At what pressure does the lattice parameter c of GaAlN2 (P-4m2) come to 4.396 Å, to within 0.005 Å? I looked for it with r2SCAN, run in VASP. At the moment the only settings I can compute are 0, 4, 8, 12 and 16 GPa.

I started at 0 GPa. That gives 4.425 Å.

Right now the value is too high. Since pressure usually shortens the lattice parameters, I moved to 4 GPa. The value there is 4.396 Å.

This is close enough to 4.396 Å. The search ends after two runs.